The biaxial strain in the (010) plane at which Ta2O5 (Pbam) reaches a chosen minimum direct gap

Using LDA as run in Quantum ESPRESSO, calculations are performed for Ta2O5 (Pbam) at several values of the biaxial strain in the (010) plane until its minimum direct gap lies within 0.010 eV of 2.998 eV. It should be kept in mind that the runs are restricted to the settings -1.2, 0, +1.2 and +2.4 %.

The search begins at 0 %, where the result is 2.973 eV.
The value lies below the target. Since one run alone does not indicate the direction to take, a second calculation is done at −1.2 %, which gives 3.040 eV.
No available setting meets the target. The neighbouring settings −1.2 % and 0 % give results on either side of 2.998 eV, but both lie outside the tolerance. Of the two, 0 % comes closer, with 2.973 eV, and a linear interpolation between them places the target at about −0.4 %.